### Search over biaxial strain in the (001) plane for a wanted volume per atom in ZrHfO4 (Pc)

Search over biaxial strain in the (001) plane for ZrHfO4 (Pc), target volume per atom 11.25 Å³ within 0.01 Å³, using PET-MAD-S 1.6 in UPET 0.3.1. Only -1.5, -1, -0.5 and 0 % are available as settings.

The first setting, −0.5 %, gives 11.18 Å³.

The value is too low. Since stretching a crystal usually gives it more volume, the next setting is 0 %, which gives 11.25 Å³.

This lies within tolerance. No further runs are needed.